The question for Li2ZrWO6 (R3) is which biaxial strain in the (0001) plane gives an effective hole mass of 2.04 mₑ within 0.03 mₑ. Runs with PBE in Quantum ESPRESSO settle it. The available runs cover -4.5, -3, -1.5 and 0 % and no other settings.

At −3 %, the first result is 1.88 mₑ. This is too low, and one run does not show which way to go. A second run at −4.5 % gives 1.71 mₑ. The straight line through the last two results meets the target at roughly −1.6 %. Running at the nearest setting, −1.5 %, gives 2.06 mₑ. With this, the target is met and the search is complete.